We search for the biaxial strain in the (001) plane at which the density of Ba2ZnTeO6 (Fm-3m) reaches 6.75 g/cm³ within 0.01 g/cm³, using PET-OMAD-S calculations in UPET. The available settings are limited to -2, -1, 0, +1 and +2 %.

We start at 0 % and obtain 6.84 g/cm³. So far the result is too high. From physics, stretching a crystal usually lowers its density. This points to +2 %, and the run gives 6.71 g/cm³. From a straight line through the two most recent runs, the target lies at roughly +1.4 %. At +1 %, the closest available setting, we find 6.77 g/cm³. None of the available settings gives a result within the tolerance. The results for the neighbours +1 % and +2 % enclose the target of 6.75 g/cm³, and +1 % lies nearest with 6.77 g/cm³. Interpolating linearly between them gives roughly +1.3 % for the target.